Here it is shown how the biaxial strain in the (0001) plane can be found at which the band gap of CsNaCl2 (R-3m) equals 5.81 eV to within 0.01 eV. Each run is a calculation with HSE06@PBE in GPAW 26.7.0. The crystal structures used here had been relaxed beforehand with a different method, PBE. The choice of settings is limited, since a run can be set up only at -1.5, 0, +1.5 and +3 %.

A value of 5.85 eV is found in the first run, which is made at 0 %.

So far the value is too high. One run is not enough to show which way to go, so the calculation is repeated at +3 %, giving 5.75 eV.

From the last two runs, a straight line gives about +1.2 % for the target. The closest available setting, +1.5 %, is chosen, and 5.80 eV is found.

The target is therefore met within the tolerance, and the search ends here after three runs.